The question here is the strain along [0001] under uniaxial stress at which MgZnO2 (R-3m) attains a mean nearest-neighbour distance of 2.145 Å, within 0.001 Å, and it is answered by calculations with PBE in Quantum ESPRESSO. Runs could be performed at -1.2, 0, +1.2 and +2.4 % and at no other settings.

The search begins at +1.2 %, which gives 2.140 Å. The value so far was too low. Since stretching a crystal usually moves its atoms apart, the next run moved to +2.4 %, which gave 2.145 Å. Since this is within the tolerance of the target value, the search was complete after two runs.